**Hf2Cu (I4/mmm): mean nearest-neighbour distance as controlled by thickness of a film with (001) faces**

Target: a mean nearest-neighbour distance of 2.8275 Å ± 0.0010 Å for Hf2Cu (I4/mmm). The setting varied is thickness of a film with (001) faces, and each run is a PBE calculation in SIESTA. The available settings are limited to 5.6, 11.2, 16.8 and 22.3 Å.

The first run, at 22.3 Å, gives 2.8309 Å. The first run used a setting at one end of the available range, and its value was too high. Only settings on one side therefore remain, and the next is 11.2 Å, which gives 2.8103 Å. With 11.2 Å and 22.3 Å on either side of the target, 16.8 Å is chosen in between, yielding 2.8276 Å. The result falls within the tolerance, which completes the search.